The problem is to find the pressure at which the minimum direct gap of Zr2TiO6 (Immm) reaches 3.063 eV, within 0.008 eV. Calculations with r2SCANh in the unnamed plane-wave code are used to answer it. The geometries were not optimized anew: they had been relaxed beforehand with PBE. Only the settings 0, 1.5, 3 and 6 GPa may be used for runs. Intermediate values are not accessible.

The calculation at 6 GPa, our starting point, gives 3.077 eV. The first run was made at the extreme setting, and the value obtained is too high. Only settings on one side remain, so 3 GPa is taken next. It gives 3.038 eV. No available setting meets the target of 3.063 eV. It lies between the results for the neighbouring settings 3 GPa and 6 GPa, but both fall outside the tolerance. The nearest result is that for 6 GPa, namely 3.077 eV, and linear interpolation places the target at about 4.9 GPa.